The search looked for an effective electron mass of 0.79 mₑ, within 0.01 mₑ, among 9 crystals of space group R-3m. Each candidate was calculated in turn in SIESTA 5.4.2 at the PBEsol level. Earlier calculations had given the minimum direct gap for each candidate, listed in the table below.

```
candidate	minimum direct gap (eV)
GaCuS2	1.457
KLaO2	3.725
CdPbSe2	0.772
Mg3ZnSi2O8	3.624
Sc4InN5	1.341
Li9P2N	1.371
Hf5GeN8	0.756
Sc3InN4	1.594
Li4CdP2	1.375
```

In earlier results for crystals of space group R-3m, those with a larger minimum direct gap tended to have a larger effective electron mass. Candidates were chosen with this in mind.

The search began with Mg3ZnSi2O8, which gave 0.34 mₑ. A candidate with a larger minimum direct gap was needed because the result was too low. KLaO2, with 3.725 eV, gave 0.79 mₑ. The crystal therefore met the requirement, and the search stopped here.